## Finding the biaxial strain in the (001) plane that gives Y2TeO2 (I4/mmm) a target mean nearest-neighbour distance

Here I determine, with r2SCAN calculations in GPAW 26.7.0, the biaxial strain in the (001) plane at which Y2TeO2 (I4/mmm) has a mean nearest-neighbour distance of 2.465 Å within 0.002 Å. I could only run the calculations at -1, 0, +1 and +2 %.

At 0 %, the first result is 2.477 Å. The value so far is too high. Since stretching a crystal usually moves its atoms apart, I moved to -1 %, which gave 2.466 Å. This falls within the tolerance, so I ended the search.